Let us find the share of Se replaced by S at which ZrSe2 (CdI2 type) reaches a lattice parameter a of 3.687 Å, to within 0.005 Å. We try settings one at a time, calculating each with VASP at the r2SCAN+D3(BJ) level. The available settings are limited to 0, 25, 50, 75 and 100 %.

The first run, at 50 %, gives 3.725 Å. That is too high. From one run we cannot tell which way to go, so we try 75 % next. It gives 3.697 Å. Still short of the target after a step in the right direction. We try 100 %, further on, and get 3.670 Å. Settings 75 % and 100 % sit next to each other and bracket the target of 3.687 Å, but both results fall outside the tolerance. So there is no setting to report, only the closest one, 75 %, which gives 3.697 Å. Interpolating linearly between the two gives an estimate of about 84 %.